For AuPdSn8 (C222), we search for the biaxial strain in the (010) plane that gives a volume per atom of 24.69 Å³ within 0.04 Å³. The runs use PET-MAD-S 1.6 in UPET. Calculations are available only at -1.6, -0.8, 0, +0.8 and +1.6 %.

Run one uses -1.6 % and gives 24.51 Å³.

The current result is too low. It is known that stretching a crystal usually gives it more volume. The search therefore moves to -0.8 %, which gives 24.70 Å³.

It matches the target of 24.69 Å³ within the tolerance. No further runs are needed.